# Finding the pressure that gives Cs2SnCl6 (Fm-3m) a chosen density

The aim is to find the pressure giving Cs2SnCl6 (Fm-3m) a density of 3.711 g/cm³, accurate to 0.020 g/cm³. Each run is an SCAN calculation in VASP 6.6.1. The runs are restricted to 0, 0.5, 1 and 2 GPa. No other settings can be used.

We start at 0 GPa, which gives 3.553 g/cm³. The current value is too low. It is known that pressure raises the density, so 1 GPa is the sensible next step. The run at 1 GPa gives 3.746 g/cm³. With the target bracketed by the runs at 0 GPa and 1 GPa, a run at 0.5 GPa in between follows. It gives 3.665 g/cm³. Since 0.5 GPa and 1 GPa are next to each other among the settings and the target of 3.711 g/cm³ lies between their results, there is nothing further to try. Neither is within the tolerance. The nearer result is 3.746 g/cm³, for 1 GPa, and a straight line between the two reaches the target at about 0.78 GPa.